Question: at which strain along [001] under uniaxial stress does the uniaxial stress of MnNi3 (P4/mmm) reach 2.578 GPa, within 0.200 GPa? Calculations with PET-OMat-S in UPET 0.3.1 answer it. Calculations can be done at -1.6, -0.8, +0.8 and +1.6 % and at no other settings.

A first run at +0.8 % yields 1.303 GPa.

Because more stretching needs more tensile stress, a value that is too low points to +1.6 % as the next setting. It gives 2.647 GPa. This meets the target of 2.578 GPa within tolerance, and no further runs are needed.